Search for a target mean nearest-neighbour distance among crystals of space group P4mm that contain oxygen

This record addresses the following question: which of 12 crystals of space group P4mm that contain oxygen has a mean nearest-neighbour distance of 2.19 Å, within 0.01 Å? The mean nearest-neighbour distance is calculated for one candidate at a time with rev-vdW-DF2 in VASP. Listed below is the mean atomic mass of each candidate, which is known beforehand.

\begin{tabular}{lr}
\hline
candidate & mean atomic mass (u) \\
\hline
HfPbO3 & 86.7 \\
CdCu2Ge3O6 & 46.1 \\
Zn2GePbO4 & 59.3 \\
Cr2SiPbO6 & 43.5 \\
Zn2Ge3Pb3O8 & 68.6 \\
ZnPb2O3 & 88.0 \\
CdGe2SnO4 & 55.0 \\
ZnCuSnO3 & 49.3 \\
LiBiO2 & 62.0 \\
CaZnSn2O4 & 50.9 \\
MgSnO3 & 38.2 \\
MgPbO2 & 65.9 \\
\hline
\end{tabular}

The choice of candidate is guided by earlier results for crystals of space group P4mm that contain oxygen: where the mean atomic mass is higher, the mean nearest-neighbour distance is mostly larger as well.

Calculated first, CdGe2SnO4 has a mean nearest-neighbour distance of 2.10 Å. This result is too low. A crystal with a higher mean atomic mass is therefore next. This is Zn2Ge3Pb3O8, with a mean atomic mass of 68.6 u. It gives 2.12 Å. Since the result is below target, HfPbO3 is chosen for its higher mean atomic mass of 86.7 u. It gives 2.15 Å. Too low, so the search moves to a higher mean atomic mass. ZnPb2O3, with 88.0 u, gives 2.19 Å. The result is close enough to 2.19 Å, so this is the crystal that was looked for. The search took four runs.